This section searches 9 crystals that contain rubidium for one whose mean nearest-neighbour distance is 2.9197 Å, within 0.0300 Å. Each candidate is calculated separately with SevenNet-0 in SevenNet. The mean atomic mass of each candidate is already known and is listed below.

```
candidate	structure	mean atomic mass (u)
RbNiF3	cubic perovskite	40.23
RbLaAsCl	R3m	83.69
Rb2HfCl6	Fm-3m	62.46
Rb3AuO2	R-3c	80.90
Rb2PtF6	P-3m1	53.33
RbAu5	P6/mmm	178.39
Rb4BrClF2	P4/m	61.90
RbKLa2Sn4O12	I4/mmm	53.46
RbGaCuN2	P-4m2	49.35
```

Among crystals that contain rubidium, earlier calculations indicate that those with a higher mean atomic mass generally also have a larger mean nearest-neighbour distance, and the selection was made on this basis.

The first candidate is Rb2PtF6, with a calculated mean nearest-neighbour distance of 2.2191 Å.

This result is too low, so a crystal with a higher mean atomic mass is taken next: RbAu5, with 178.39 u. It gives 2.9373 Å.

Its value lies within the tolerance, and it is thus the crystal sought.